Goal: a lattice parameter a of 12.914 Å for Ga2In2As3P (C2), within 0.030 Å, by tuning the share of As replaced by Sb. Calculations: PET-MAD-S 1.6+D3(BJ) in UPET. I can only run the calculations at 0, 33.3, 66.7 and 100 %.

The first run, at 100 %, gives 13.589 Å.

My starting point was already at the end of the range, and the result there was too high. That leaves only one direction to go, so the next run was 66.7 %, which gave 13.301 Å.

By a straight line through the last two results, the target lies at about 22 %. I ran the nearest setting, 33.3 %, and got 13.071 Å.

Drawing a straight line through the last two points puts the target near 11 %. At 0 %, the nearest available, the result is 12.899 Å.

Close enough to 12.914 Å. Search done.